### Selection of a crystal with a required lattice parameter a from crystals of space group R3m

This entry records the search for a crystal, among 11 crystals of space group R3m, with a lattice parameter a of 4.33 Å, within 0.04 Å. The lattice parameter a is calculated with r2SCAN+rVV10+SOC in the unnamed plane-wave code, one candidate at a time. The values of the mean atomic mass, known beforehand for all candidates, are given in the table below.

```
candidate   mean atomic mass (u)
BiSbTe2S                     124
InBiTe2Se                    132
GeSb2Te4                     118
Sc2GeTe4                      96
ReTeS                        115
GeBi2Te4                     143
TiSi8SnC10                    26
MoSe2                         85
In2GeTe4                     116
Zn4PbTe5                     111
InSbTe2Se                    114
```

Among crystals of space group R3m, earlier results indicate that a higher mean atomic mass mostly goes with a larger lattice parameter a. The choice of candidates follows this trend. For the first candidate, Sc2GeTe4, the calculation yields 4.08 Å. With the value too low, InSbTe2Se is chosen next for its higher mean atomic mass of 114 u. The calculation returns 4.19 Å. A linear estimate from the two most recent results places the target near a mean atomic mass of 137 u. The closest remaining candidate is InBiTe2Se (132 u), which yields 4.23 Å. Too low. The search turns to GeBi2Te4, whose mean atomic mass of 143 u is higher, and finds 4.30 Å. The result is within the tolerance, and the search ends with this crystal.